## A target density among crystals of space group Cmme that contain oxygen

Let's search 11 crystals of space group Cmme that contain oxygen for one whose density comes to 6.74 g/cm³, within 0.10 g/cm³, calculating one candidate at a time with MACE-MPA-0 in MACE.

Each candidate comes with a known mean atomic mass:

```
candidate  mean atomic mass (u)
Mg3CO                     20.18
CaAgO2                    44.99
LiCuO                     28.83
Pb2ClOF                   96.97
InCu3O2                   56.24
CuAgO                     62.47
InCuO                     64.79
InAgO                     79.56
MgCuO2                    29.96
Y3TaO7                    50.88
InAuO                    109.26
```

So for crystals of space group Cmme that contain oxygen, earlier results say the mean atomic mass and the density mostly rise together. A higher mean atomic mass tends to mean a higher density, and we pick on that basis.

Starting with CaAgO2, we get a density of 5.41 g/cm³. This undershoots. The search turns to InCuO, whose mean atomic mass is higher at 64.79 u. The result is 6.09 g/cm³. Drawing a straight line through these two points, the target falls near a mean atomic mass of 83.72 u. Closest among the remaining crystals is InAgO (79.56 u), which gives 6.50 g/cm³. If the change between the last two results were linear, the target would sit at a mean atomic mass of about 88.21 u. Among those left, Pb2ClOF is closest at 96.97 u. It gives 7.21 g/cm³. Between 79.56 u and 96.97 u: that's the mean atomic mass the wanted crystal should have, judging by the results and the rule we followed. Unfortunately, none of the untried candidates has a mean atomic mass in that interval, so there's nothing left to pick. Of the four runs we made, the one that got nearest was for InAgO, at 6.50 g/cm³.